## Target in-plane stress of ZrTi3Si3Ge (Pm) and the biaxial strain in the (001) plane that yields it

We search for the biaxial strain in the (001) plane at which the in-plane stress of ZrTi3Si3Ge (Pm) reaches −6.730 GPa within 0.700 GPa, using r2SCAN calculations in VASP. The available settings are limited to -2.4, -1.2, +1.2 and +2.4 %.

We start at −1.2 % and obtain −3.433 GPa. The current value is too high. Since more stretching needs more tensile stress, the next run uses −2.4 % and gives −7.024 GPa. The result meets the target of −6.730 GPa within the tolerance, so the search stops after two runs. By interpolation, the value would equal −6.730 GPa at approximately −2.30 %.